### Which pressure gives Ru (hcp) the Fermi velocity I wanted

Here the goal is a Fermi velocity of 7.114 ×10⁵ m/s for Ru (hcp), to within 0.020 ×10⁵ m/s, by adjusting the pressure. I did the calculations with PBEsol in VASP. Runs are only possible at 0, 4, 8, 12 and 16 GPa, so I'll stick to those.

First I tried 0 GPa. That gives 7.001 ×10⁵ m/s.

A run at one limit of the range gave a value that is too low. The search can only move inward from there. Next comes 4 GPa, with a result of 7.105 ×10⁵ m/s.

This is close enough to 7.114 ×10⁵ m/s, so no further runs were needed.